The question is which of 11 crystals of space group Pm reaches a minimum direct gap of 0.945 eV within 0.100 eV. Each candidate gets its own WC calculation in GPAW. The geometries come from an earlier relaxation with PBE.

The mean atomic mass is already known for every candidate and is listed below.

| candidate | mean atomic mass (u) |
|---|---|
| Cd3PbTe2Se2 | 120 |
| ZrHfTi2O8 | 41 |
| Si5Ge3 | 45 |
| HfWO5 | 63 |
| Si3Ge3N8 | 30 |
| HfMoO5 | 51 |
| AlIn5P6 | 66 |
| Hg3PbTe2Se2 | 153 |
| YAl3N4 | 28 |
| ZrHfSi2O8 | 38 |
| Al3BN4 | 18 |

Among crystals of space group Pm, a higher mean atomic mass has mostly gone with a smaller minimum direct gap in earlier results, so I let that guide which candidate to try.

1. For Hg3PbTe2Se2, the first candidate, I get 0.258 eV.
2. To bring the value up I go to a lower mean atomic mass: Cd3PbTe2Se2 at 120 u gives 0.923 eV.

This crystal meets the target within the tolerance, and I stopped after two runs.